Tuning the lattice parameter a of Si5Ge3 (Amm2) by share of Ge replaced by C

For Si5Ge3 (Amm2), we look for the share of Ge replaced by C that gives a lattice parameter a of 3.6570 Å, accepting a deviation of 0.0400 Å. The runs are done with GPAW at the PBEsol level. In this protocol, the allowed settings are fixed to 0, 33.3, 66.7 and 100 %. Intermediate settings cannot be run.

Run 1 is made at 66.7 %. Result: 3.3432 Å. The value is below the target. A single run does not show the direction, so we try 0 % next and obtain 3.9087 Å. Drawing a straight line through the last two results, we expect the target near 30 %. The closest setting we can use is 33.3 %. It gives 3.6841 Å. Since this value is within the tolerance, we stop here, after three runs.

The table that follows records each run in turn, in the order of execution.

```
share replaced (%)   a (Å)
66.7                3.3432
0                   3.9087
33.3                3.6841
```